At which biaxial strain in the (001) plane does the density of HfNiGe (half-Heusler) reach 10.728 g/cm³, within 0.030 g/cm³? We answer this with PBEsol calculations in VASP 6.6.1. We can run the calculations only at -3.6, -2.4, -1.2 and 0 %.

At 0 %, the first calculation yields 10.639 g/cm³.

The current value is too low. Physics tells us that stretching a crystal usually lowers its density. On that basis we pick −2.4 % next and get 10.957 g/cm³.

A straight line through the last two points meets the target at roughly −0.7 %. At −1.2 %, the nearest setting, we get 10.799 g/cm³.

The search ends without a match. The neighbouring settings −1.2 % and 0 % bracket 10.728 g/cm³, yet both results miss the tolerance. −1.2 % comes closest at 10.799 g/cm³, and linear interpolation between the two puts the target at about −0.7 %.